### Matching a target Debye temperature among crystals that contain oxygen

The Debye temperature of 15 crystals that contain oxygen is not yet known. One with 263 K, within 10 K, is wanted. They are calculated one at a time with MACE-MPA-0 in MACE 0.3.16.

Earlier calculations provide the volume per atom of every candidate. The table shows them.

```
candidate,structure,volume per atom (Å³)
AlGa6InO12,P1,11.21
ScTaO4,P2/c,11.97
LuYScAlO6,R3,12.11
Mg2ZnCuO4,P4/mmm,9.78
SnSb2O6,P-31m,14.86
La4Hf3O12,R-3,13.78
Ga2Ge2O7,C2/c,12.53
LaScRu2O6,R3,12.37
Zr6HfGeO16,C2,11.59
InCu2BiO4,P2/m,15.74
AuAsO2,R-3m,15.12
Ba2Sc4ZrHfO12,Pm,13.07
LuGaO3,R3c,11.58
MgTiZnSnO6,R3,11.34
La2TaNbO8,P2,14.10
```

In crystals that contain oxygen, volume per atom and Debye temperature mostly move in opposite directions, according to earlier results. So a larger volume per atom points to a lower Debye temperature. This guides the choice. The first candidate is La2TaNbO8. Its Debye temperature comes out at 395 K. Since this exceeds the target, the search moves to a larger volume per atom. InCu2BiO4 has 15.74 Å³ and gives 269 K. This is the crystal that was sought. The search ends.